Using PBE in ABINIT 10.8.3, we search for the pressure at which the lattice parameter c of Ta2O5 (Cmmm) equals 3.863 Å, give or take 0.002 Å. Calculations are available only at 0, 2.5, 5 and 7.5 GPa, so the answer has to be one of these settings.

A first calculation at 0 GPa yields 3.890 Å. 5 GPa is the next choice: the value is too high, and pressure usually shortens the lattice parameters. It yields 3.867 Å.

Moving in the same direction again, to 7.5 GPa, gives 3.856 Å. So the search ends without a match. Between 5 GPa and 7.5 GPa the result passes through 3.863 Å, but neither setting lands within the tolerance. The nearer is 5 GPa (3.867 Å). Interpolating linearly, the target would be met at about 5.9 GPa.